Volume per atom across crystals of space group R3: a targeted search

With PET-OMat-S in UPET, 12 crystals of space group R3 are calculated one at a time until a volume per atom within 0.4 Å³ of 14.5 Å³ is found.

Below is the known mean atomic mass of every candidate.

```
candidate,mean atomic mass (u)
ScAlFe2O6,28
Cr2BiAsO6,48
WMo,140
Zr3Hf3C2N2,86
MgCdWGeO6,49
ScGa2InO6,40
Li2IrMoO6,40
Fe6RuOsC8,45
Co3NiSn4,89
CrRu3Si4,58
In7As6P,92
InAu4Bi,185
```

Within crystals of space group R3, the mean atomic mass and the volume per atom have so far tended to rise together, those with a higher mean atomic mass mostly having a larger volume per atom. This informs the selection.

The calculation of In7As6P, as first candidate, yields 29.2 Å³.

Since the value lies above the target, ScAlFe2O6 is chosen for its lower mean atomic mass of 28 u. Its result is 10.4 Å³.

Below target. Next: CrRu3Si4, higher mean atomic mass (58 u). Result: 13.1 Å³.

Joining the two latest results by a straight line places the target near a mean atomic mass of 74 u. Zr3Hf3C2N2, with 86 u, is the nearest remaining candidate and yields 14.7 Å³.

The result matches the target of 14.5 Å³, so this crystal is the one looked for, found after four runs.